Screening crystals that contain beryllium for a target bulk modulus

To find a crystal among 13 crystals that contain beryllium whose bulk modulus equals 63 GPa within 1 GPa, we calculated the bulk modulus candidate by candidate using r2SCAN in VASP. Values of the volume per atom for all candidates are available from earlier calculations and are listed below.

| candidate | volume per atom (Å³) |
|---|---|
| MnBeSe2 (P-4m2) | 21.2 |
| Be2SiSnSb4 (I-4) | 26.5 |
| MnBe3Se4 (P-43m) | 19.2 |
| BeGeAs2 (I-42d) | 19.8 |
| Be2Cd3Se4S (I-4m2) | 23.0 |
| BeSnSb2 (I-42d) | 28.3 |
| BeMoO4 (F-43m) | 19.7 |
| BeTe (rock salt) | 19.3 |
| BeAg2GeS4 (I-42m) | 19.7 |
| BeAg2SnS4 (I-42m) | 21.1 |
| BeAg2PbS4 (I-42m) | 21.8 |
| Be4CdSe3S2 (I-4m2) | 18.0 |
| BeSe (wurtzite) | 17.3 |

Among crystals that contain beryllium, earlier results indicate that a larger volume per atom is mostly accompanied by a lower bulk modulus. This relation was used to select the next candidate. For the first candidate, BeTe, we obtain a bulk modulus of 69 GPa. This is above the target, so we turned to a crystal with a larger volume per atom, namely MnBeSe2 (21.2 Å³), which gives 66 GPa. Going by a linear estimate through the last two results, the target lies at a volume per atom near 23.1 Å³. Among the remaining crystals, Be2Cd3Se4S is closest with 23.0 Å³, and it gives 64 GPa. The crystal thus meets the target of 63 GPa within the tolerance and is the one the search was aimed at.